Biaxial strain in the (001) plane required for a target minimum direct gap in Cd6SeS5 (Cm)

For Cd6SeS5 (Cm), runs with PBEsol in GPAW were used to locate the biaxial strain in the (001) plane that gives a minimum direct gap of 0.776 eV ± 0.006 eV. Calculations are available only at the following settings: 0, +1, +2 and +3 %.

Starting at 0 %, the value obtained is 0.901 eV.

The search began at the end of the range of settings. That result exceeded the target, which leaves settings in only one direction. Accordingly, +2 % followed, with a result of 0.838 eV.

The direction was correct, but the target was not yet reached. At +3 %, the result is 0.780 eV.

The search therefore ends, having required three runs in total.